### Finding a crystal with a given formation energy among crystals that contain nickel

Our task is to find a crystal. It should have a formation energy of -0.28 eV/atom, within 0.03 eV/atom. The candidates are 13 crystals that contain nickel, and we calculate them one by one with PBE in SIESTA 5.4.2.

We already know the mean nearest-neighbour distance for every candidate from earlier calculations. Here they are.

| candidate | structure | mean nearest-neighbour distance (Å) |
|---|---|---|
| CoNiSiGe | P4mm | 2.382 |
| NiH2SeO5 | C2/c | 1.504 |
| CoNiSi | P3m1 | 2.335 |
| NiPt | R-3m | 2.639 |
| Li2NiH4 | I4/mmm | 1.695 |
| YNi4Cu | Cmmm | 2.490 |
| NaLiNi4O6 | P-3m1 | 2.046 |
| BaGaNi2Si | I4mm | 2.538 |
| MnFeNi3Pt3 | P4mm | 2.584 |
| NiSi2 | fluorite | 2.367 |
| Al4Ni3Ag | Cmmm | 2.557 |
| NiPd2Mo2Si4 | P3m1 | 2.422 |
| NiPdSi2 | Pmm2 | 2.374 |

Earlier results for crystals that contain nickel show a trend. Those with a larger mean nearest-neighbour distance mostly have a higher formation energy. We use this to guide our choice.

Let us begin with NaLiNi4O6. Its formation energy is -1.07 eV/atom. The result is below what we want. We turn to NiPt, which has a larger mean nearest-neighbour distance of 2.639 Å. Its calculation gives -0.05 eV/atom. A linear estimate from the last two results places the target near a mean nearest-neighbour distance of 2.505 Å. The closest remaining candidate is YNi4Cu, at 2.490 Å, giving -0.29 eV/atom. This crystal fits. The search is over.